The task is to find which of 10 crystals of space group P-3m1 comes to a minimum direct gap of 2.79 eV, allowing 0.10 eV. The candidates are calculated with SCAN in VASP 6.6.1, one at a time. The crystal structures used here had been relaxed beforehand with a different method, PBEsol. The table below lists the known mean atomic mass for each of the candidates.

| candidate | mean atomic mass (u) |
|---|---|
| BaMg2As2 | 67.16 |
| La2O3 | 65.16 |
| LuGa2InO6 | 52.52 |
| BaMg2P2 | 49.58 |
| AlInCu2O4 | 41.61 |
| LaIn2SbO6 | 58.63 |
| BaMg2Sb2 | 85.89 |
| Mg2ZnO3 | 27.00 |
| Mg2TiO4 | 22.92 |
| AlGa2InO6 | 37.72 |

Among crystals of space group P-3m1, the minimum direct gap has mostly been found to decrease as the mean atomic mass becomes higher in earlier results, so this helped decide which candidate to try next.

Starting with BaMg2P2, the minimum direct gap comes out as 2.14 eV.

The value is too low. The next choice is therefore AlGa2InO6, which has a lower mean atomic mass of 37.72 u, and its result is 2.79 eV.

The search is complete: AlGa2InO6 gives 2.79 eV, after two runs in total.